# Candidate germanium vacancies for a prescribed defect formation energy

Out of 8 germanium vacancies, one is sought whose defect formation energy equals 8.4 eV within 0.3 eV. The defect formation energy is computed candidate by candidate with SevenNet-l3i5 in SevenNet 0.13.0.

The maximum shift of a host atom of every candidate is known from earlier calculations. The following table collects these values.

```
candidate	crystal structure	defect	max. shift of a host atom (Å)
SiGe	Imm2	Ge vacancy (site 2 of 5), cell of 29 atoms	2.195
SiGe3O8	P2/m	Ge vacancy (site 2 of 2), cell of 47 atoms	0.092
Ge3Pb	P-4m2	Ge vacancy (next to 2 Ge and 2 Pb), cell of 31 atoms	0.586
Si2Ge5Sn	P3m1	Ge vacancy (site 4 of 5), cell of 31 atoms	0.336
Si3Ge5Sn2	Cm	Ge vacancy (site 4 of 5), cell of 29 atoms	2.220
Si5Ge3	P3m1	Ge vacancy (site 3 of 3), cell of 31 atoms	0.369
Si2GeN4	Cc	Ge vacancy, cell of 27 atoms	0.124
Si3Ge5	Cm	Ge vacancy (site 10 of 10), cell of 31 atoms	0.368
```

Earlier results for germanium vacancies show that the maximum shift of a host atom and the defect formation energy mostly move in opposite directions. This trend guides the choice of candidates.

The search starts with the Ge vacancy in Ge3Pb, which gives 0.5 eV. This result is too low. A crystal with a smaller maximum shift of a host atom is taken next. This is the Ge vacancy in SiGe3O8, with a maximum shift of a host atom of 0.092 Å, and it gives 11.2 eV. Drawing a straight line through the two latest results gives a maximum shift of a host atom of roughly 0.221 Å. Among those left, the Ge vacancy in Si2GeN4 lies nearest, at 0.124 Å. It yields 7.8 eV. The search ends without a match. The results so far and the rule that guided the search put the maximum shift of a host atom of the wanted crystal between 0.092 Å and 0.124 Å. None of the untried candidates falls in that range. The closest result was that of the Ge vacancy in Si2GeN4, at 7.8 eV.